This section determines the biaxial strain in its plane at which WMoSe4 (single layer) has a band gap of 1.25 eV, to within 0.04 eV, using r2SCAN calculations in VASP 6.6.1. Only a fixed set of settings could be run, namely 0, +1, +2 and +3 %.

The first run, at 0 %, gave 1.56 eV.

Since the first result, taken at the outermost setting, was too high, only one direction was left to explore. The next run used +2 % and returned 1.35 eV.

A linear estimate from the last two results puts the target near +3.0 %. I used the closest available setting, +3 %, which gave 1.16 eV.

The search ended without a match. The target of 1.25 eV falls between the results for the neighbouring settings +2 % and +3 %, but both lie outside the tolerance. I report +3 % as the closest, at 1.16 eV, and linear interpolation places the target near +2.5 %.